The question is which share of Te replaced by Se brings the lattice parameter b of Bi2Sb2Te3S3 (Cm) to 4.139 Å within 0.006 Å. It is answered by runs with r2SCAN+D3(BJ) in VASP. Runs are possible only at 0, 16.7, 66.7, 83.3 and 100 %.

The search starts at 16.7 %. The result is 4.123 Å.

The result is too low, and one run cannot show the direction. So the next run is at 0 %, which gives 4.143 Å. This matches the target of 4.139 Å within the tolerance. The search stops here.